Using LDA in CP2K, I calculate the ionisation energy of 11 films with (11-20) faces one by one until one comes to 6.3 eV, within 0.1 eV. Before these calculations, I relaxed the crystal structures with a different method, PBEsol.

The table below lists the band gap of each candidate, taken from earlier calculations.

\begin{tabular}{lrrr}
\hline
candidate & crystal structure & film & band gap (eV) \\
\hline
MnHgTeSe(11-20) & P3m1 & 8.8 Å & 0.2 \\
YAlN2(11-20) & R-3m & 8.0 Å & 0.7 \\
GaBSbN(11-20) & R3m & 3.5 Å & 1.5 \\
Hg5Ge3Sn2S5(11-20) & – & 9 Å, Sn at the surface & 0.5 \\
AgHF2(11-20) & R-3m & 7.4 Å & 1.6 \\
KTiPBr(11-20) & R3m & 3.8 Å & 0.2 \\
ZnGeN2(11-20) & R3m & 8.0 Å & 0.4 \\
CdHg2S3(11-20) & P3m1 & 6.2 Å & 1.1 \\
ZnCdO2(11-20) & P3m1 & 6.8 Å & 0.9 \\
Ga2InSbAs2(11-20) & P3m1 & 6.3 Å & 0.2 \\
Ga2In3As2P3(11-20) & R3m & 4.1 Å & 1.6 \\
\hline
\end{tabular}

I choose the candidates using a trend from earlier results: among films with (11-20) faces, the ionisation energy is mostly higher where the band gap is larger.

I begin the search with Hg5Ge3Sn2S5(11-20) and obtain 4.8 eV.

Too low. The next candidate should have a larger band gap, so I pick GaBSbN(11-20) (1.5 eV), which gives 5.1 eV.

Since the value is too low, I move to AgHF2(11-20), whose band gap is larger at 1.6 eV. The result is 6.3 eV.

This is the crystal I was after, which ends the search.